The question is which of 8 crystals that contain tin has a band gap of 1.365 eV, within 0.070 eV. We calculate the band gap one candidate at a time with PBEsol in CP2K. We did not relax the structures in this step. That had already been done with r2SCAN.

Here is the known mean atomic mass for every candidate.

| candidate | structure | mean atomic mass (u) |
|---|---|---|
| Ag3Sn | Pmmn | 111 |
| GeSn3O8 | Pmmm | 46 |
| SiSnC2 | P3m1 | 43 |
| BaTi2SnO6 | P4/mmm | 45 |
| Si2SnN4 | Imma | 33 |
| AuSn4 | Ccce | 134 |
| V6SiSn | Pm-3 | 57 |
| CdSi2SnO6 | C2/c | 38 |

Earlier results for crystals that contain tin show that a higher mean atomic mass mostly goes with a smaller band gap. We use that to guide the choice.

First up is GeSn3O8, with a band gap of 0.631 eV. Below target, so on to Si2SnN4, where the mean atomic mass is lower (33 u). It gives 1.782 eV. The straight line through the two most recent results hits the target at about 38 u in mean atomic mass. Nearest remaining is CdSi2SnO6, at 38 u, giving 2.895 eV. That went the wrong way. CdSi2SnO6 does not follow the rule of thumb, which tells us mean atomic mass is not all that counts. On with the search. Since the value is too high, we try BaTi2SnO6, which has a higher mean atomic mass of 45 u. Result: 1.351 eV. This is the crystal we were looking for, so the search stops after four runs.